To find the biaxial strain in the (0001) plane that brings the volume per atom of NbWSe2S2 (P3m1) to 19.800 Å³ (tolerance 0.100 Å³), we ran a series of PBE+D3(BJ) calculations in VASP. Within this study, runs can be made at -3, -1.5, 0, +1.5 and +3 % and at no other setting.

We started at 0 %, which gives 19.242 Å³.

At this stage the result was too low. It is known that stretching a crystal usually gives it more volume, so +1.5 % was chosen next, giving 19.735 Å³.

Since this result is within the tolerance, no further runs were needed. In total, the search took two runs.